## Which of the crystals that contain barium has the wanted maximum zone-centre phonon frequency without LO shift

The search covers 16 crystals that contain barium, looking for a maximum zone-centre phonon frequency without LO shift of 179 cm⁻¹ give or take 20 cm⁻¹. Each candidate is calculated in turn, with PBEsol in VASP 6.6.1. The table lists the bulk modulus for each candidate, taken from earlier calculations.

| candidate | structure | bulk modulus (GPa) |
|---|---|---|
| BaSrBi | I4/mmm | 22.59 |
| BaTiS3 | R3m | 70.91 |
| BaCuAs | P-6m2 | 59.10 |
| BaCa2AsP | P4mm | 29.58 |
| BaPb2As2 | P-3m1 | 36.85 |
| BaAlSiH | P3m1 | 53.49 |
| K2BaS2 | P-3m1 | 27.94 |
| BaLi4Se2I2 | P4/mmm | 23.46 |
| BaSiF6 | R-3m | 61.10 |
| BaLiAs | P-6m2 | 37.52 |
| BaRh2P2 | I4/mmm | 96.78 |
| BaZn2Si2 | I4/mmm | 70.96 |
| Ba6GeO8 | Fm-3m | 82.56 |
| BaSn | Cmcm | 31.53 |
| BaSn2PbO6 | P4/mmm | 156.13 |
| BaCd | CsCl type | 24.33 |

Earlier results for crystals that contain barium show that those with a higher bulk modulus mostly have a higher maximum zone-centre phonon frequency without LO shift. This guides the choice here, though the rule is drawn from crystals that contain barium only.

BaSn2PbO6 is calculated first and gives 717 cm⁻¹. Since the value is too high, BaRh2P2 is chosen for its lower bulk modulus of 96.78 GPa. Its result is 384 cm⁻¹. A straight line through the last two results puts the target at a bulk modulus of about 60.24 GPa. Of those left, BaSiF6 comes nearest (61.10 GPa) and gives 709 cm⁻¹. The result for BaSiF6 moved away from the target, against the rule of thumb. So bulk modulus is not all that counts. The search continues. Since the value is too high, BaSrBi is chosen for its lower bulk modulus of 22.59 GPa. Its result is 111 cm⁻¹. Joining the last two points with a straight line gives a bulk modulus near 26.97 GPa. K2BaS2, with 27.94 GPa, is nearest among the rest and gives 199 cm⁻¹. This crystal is the one sought. The search is complete after five runs.